## Selecting from crystals that contain gallium on the basis of band gap

Among 12 crystals that contain gallium, we seek one with a band gap of 2.1 eV to within 0.1 eV, calculating the band gap with LDA in GPAW for one candidate at a time. Structural relaxation was carried out beforehand at the PBE+D3(BJ) level. Known values of the mean atomic mass for all candidates are summarised as follows.

```
candidate    structure  mean atomic mass (u)
GaIn3Se3S           Cm                  85.4
LiGaSe2          P-6m2                  58.7
Al3Ga5Se8         P3m1                  66.3
Ga2TeSe            R3m                  86.5
GaB3P2N2          Imm2                  24.0
GaSbCl           P-3m1                  75.6
Ga3Se2S             Cm                  66.5
Ga2In4Se3S3         Cm                  77.7
GaSbTeSe2           Cm                  95.4
AlGa2B3P6         Amm2                  32.1
GaInS2          P6_3mc                  62.2
AlGaB2N4         P-6m2                  21.8
```

For crystals that contain gallium, earlier data suggest that the band gap is mostly smaller where the mean atomic mass is higher, which is used to direct the search. The first candidate, Ga2In4Se3S3, gives a band gap of 1.0 eV. The result is below the target, so AlGa2B3P6, with a lower mean atomic mass of 32.1 u, is calculated next and gives 0.7 eV. For AlGa2B3P6, the value departed from the target rather than approaching it, which shows that the mean atomic mass is not the sole factor. Further candidates are considered. Since the result lies below the target, the next candidate should have a lower mean atomic mass. The choice is AlGaB2N4 (21.8 u), giving 2.1 eV. The result agrees with 2.1 eV within the tolerance, so this crystal is the one sought.